Selection by formation energy within a set of crystals of space group Cm that contain selenium

The goal is to find, among 12 crystals of space group Cm that contain selenium, a crystal with a formation energy of −0.33 eV/atom. A deviation of 0.03 eV/atom is accepted. The formation energy of each candidate is computed separately with PBE+D3(BJ) in VASP. The candidates and their mean nearest-neighbour distances, known from earlier calculations, are shown in the table below.

```
candidate      mean nearest-neighbour distance (Å)
In4TeSeS2                                   2.5978
Ga2In4Se3S3                                 2.5598
As2Se2S                                     2.4603
NbFeSe4                                     2.4394
NbWSe2S2                                    2.4586
Al3In3Se4S2                                 2.4922
Bi2Sb2Te2Se3S                               2.8819
Bi4Te5Se                                    2.9461
ZrSnSe2S2                                   2.6057
BiSb3TeSe2S3                                2.7680
BiSb3Te2Se2S2                               2.8086
W4TeSe7                                     2.5513
```

For crystals of space group Cm that contain selenium, earlier results link the mean nearest-neighbour distance and the formation energy. Where the mean nearest-neighbour distance is larger, the formation energy is mostly higher. This guides the selection.

The calculation for BiSb3Te2Se2S2 comes first. It yields −0.24 eV/atom. The value is above the target. The next candidate needs a smaller mean nearest-neighbour distance. ZrSnSe2S2 has 2.6057 Å and gives −0.91 eV/atom. From a linear estimate through the last two points, the target lies at a mean nearest-neighbour distance of about 2.7813 Å. BiSb3TeSe2S3, at 2.7680 Å, comes closest and returns −0.27 eV/atom. After three runs, the screening stops without a suitable crystal. The wanted mean nearest-neighbour distance should lie between 2.6057 Å and 2.7680 Å, given the results and the rule that guided the search. No candidate left to try falls inside this window. The nearest value came from BiSb3TeSe2S3, with −0.27 eV/atom.